Here the search is over 13 crystals that contain tin for a band gap of 2.3 eV, allowing 0.2 eV. The calculations are done one at a time with MS2 in GPAW. The atomic positions and cell shapes were taken from a prior r2SCAN relaxation. As a guide, the mean atomic mass of all candidates is listed here.

```
candidate           mean atomic mass (u)
SiGe2SnO8 (P-1)                     35.0
Cs2SnBr3Cl3 (R3m)                   81.2
Si7Sn (P-4m2)                       39.4
Co3PtSi2Sn2 (Pm)                    83.2
Ge2SnS4O2 (P1)                      47.1
PbSnS2 (P4/mmm)                     97.5
SrCaZrSnO6 (F-43m)                  43.4
MnPt2Sn (Heusler)                  141.0
ZnRu2Sn (P4/mmm)                    96.6
AgAu2Sn (P-6m2)                    155.1
SnO2 (fluorite)                     50.2
Ge7Sn (Amm2)                        78.4
Cs2SnF6 (Fm-3m)                     55.4
```

For crystals that contain tin, earlier results show that those with a higher mean atomic mass mostly have a smaller band gap. That helps decide which candidate to try next.

The first candidate is SrCaZrSnO6, with a band gap of 4.3 eV. Since the result is too high, I moved to a crystal with a higher mean atomic mass, namely Cs2SnBr3Cl3 (81.2 u), which gives 2.4 eV. This crystal matches the target within tolerance, which ends the search.